### A search by density of states near the Fermi level among crystals that contain tin

Calculations with PBE+D3 in CP2K 2026.2, one candidate at a time, should find which of 14 crystals that contain tin has a density of states near the Fermi level of 0.515 states/eV per atom within 0.020 states/eV per atom.

For each candidate, the mean nearest-neighbour distance is already known from earlier calculations:

| candidate | structure | mean nearest-neighbour distance (Å) |
|---|---|---|
| Si2Ge3Sn2C | Pm | 2.242 |
| MgAuSn | half-Heusler | 2.809 |
| GaGeSn2 | Cm | 2.769 |
| Si2GeSnC2 | P3m1 | 1.996 |
| GeSn2Pb3 | Imm2 | 2.864 |
| In2Ag4SnSb | Pmm2 | 2.924 |
| MgSnSb2 | Ima2 | 2.987 |
| Ge5Sn3 | P3m1 | 2.578 |
| LaLuSn6 | P4/mmm | 3.307 |
| CuSnO2 | P4/nmm | 2.043 |
| GeSn2C | R3m | 2.271 |
| ZnCuSn2O4 | I4mm | 2.056 |
| CuAuSn2 | Pnnm | 2.699 |
| SiSnC2 | R3m | 1.828 |

To choose among the candidates, the search uses what earlier results show for crystals that contain tin, namely that a larger mean nearest-neighbour distance mostly comes with a higher density of states near the Fermi level.

The search starts with CuSnO2, whose density of states near the Fermi level comes out as 0.366 states/eV per atom.

The result lies below the target. We therefore turn to Ge5Sn3, whose mean nearest-neighbour distance of 2.578 Å is larger, and obtain 0.064 states/eV per atom.

Ge5Sn3 does not follow the rule of thumb: its result lies further from the target, so more than the mean nearest-neighbour distance matters. Since the value is too low, we choose LaLuSn6, with a larger mean nearest-neighbour distance of 3.307 Å. The calculation gives 0.519 states/eV per atom.

So the search ends here, with the crystal it looks for.